We searched for the pressure that brought the band gap of CaTe (rock salt) to 0.850 eV, within 0.030 eV, using PBEsol+D3(BJ)+SOC calculations in VASP 6.6.1. Runs could be carried out only at 0, 2, 4, 6 and 8 GPa.

Starting at 0 GPa, the calculation returned 0.904 eV. The first result, obtained at the end of the available range, was too high. Only one direction was left to search, and 2 GPa was tried next. It gave 0.753 eV. The results for 0 GPa and 2 GPa lay on opposite sides of 0.850 eV, and these two settings are next to each other in the list, so no further setting was left to try. Neither result was within the tolerance. The closest was 0 GPa, giving 0.904 eV, and a straight-line estimate between them came to about 0.7 GPa.